Calculations with PBEsol in GPAW 26.7.0 were used to find the biaxial strain in the (100) plane at which WSiGe (I4mm) has a volume per atom of 14.48 Å³, within 0.02 Å³. The calculations are limited to 0, +0.75, +1.5 and +2.25 %.

The first run, at 0 %, gave 14.17 Å³.

So far the result is too low. It is known that stretching a crystal usually gives it more volume. The search therefore moves to +1.5 %. There the value is 14.47 Å³. This lies within the tolerance of the target value. No further runs are needed.